Worked exercise: using r2SCAN in the unnamed plane-wave code, determine the shear strain between [100] and [001] for which the band gap of ScAlN2 (P4/mmm) equals 1.09 eV to within 0.01 eV. The settings at which a run can be made are 0, +1.5, +3 and +4.5 %, and none besides.

Starting at 0 %, the result is 1.13 eV. The opening run, at an extreme setting, gave too high a value. That leaves settings on a single side. Next is +1.5 %, with a result of 1.09 eV. This meets the target of 1.09 eV within the tolerance, and the search ends after two runs.